## A search of crystals that contain copper for a prescribed effective hole mass

One of 13 crystals that contain copper is to be identified whose effective hole mass comes to 0.46 mₑ, within 0.06 mₑ. The candidates are calculated in turn with AM05 in SIESTA 5.4.2. Values of the band gap are available for every candidate from prior calculations. They are given in the table.

| candidate | structure | band gap (eV) |
|---|---|---|
| TlCu2Br3 | Cmcm | 2.07 |
| Cu2AgTeS3Cl | Cm | 0.83 |
| CuAg2TeS3Cl | Cm | 0.98 |
| CsCu2I3 | Cmcm | 2.14 |
| AlCd2CuTe4 | I-42m | 0.91 |
| Cu3AgO2 | R-3m | 0.67 |
| Cu3AgBr4 | P-43m | 0.84 |
| Cu8SeSO2 | F-43m | 1.19 |
| SrCu2S2 | I4/mmm | 0.96 |
| SrLuCuS3 | Cmcm | 1.18 |
| Cu4SiGeS6 | P1 | 0.48 |
| NaCu2Br3 | Cmcm | 1.86 |
| CsCu2Br3 | Cmcm | 1.83 |

Among crystals that contain copper, a larger band gap has mostly gone with a larger effective hole mass in earlier results, and the choice is made accordingly.

Starting with Cu2AgTeS3Cl, one obtains 0.91 mₑ. Since the value is too high, the search moves to a smaller band gap and takes Cu4SiGeS6 (0.48 eV), which yields 0.41 mₑ. With 0.41 mₑ, Cu4SiGeS6 satisfies the target, and the search is complete after two runs.